# Search over thickness of a film with (11-20) faces for the density of states near the Fermi level of WP (WC type)

At which thickness of a film with (11-20) faces does WP (WC type) have a density of states near the Fermi level of 0.30 states/eV per atom? Tolerance 0.02 states/eV per atom. Runs use PBEsol in Quantum ESPRESSO 7.5. The available settings are 4.8, 6.4, 8 and 9.6 Å. Nothing in between can be run.

Run 1, at 8 Å, gives 0.71 states/eV per atom. Over the target. A second setting is needed, 6.4 Å. Result is 0.60 states/eV per atom.

Closer, still short. Further to 4.8 Å. Result: 0.29 states/eV per atom. This meets the target of 0.30 states/eV per atom. Done after three runs.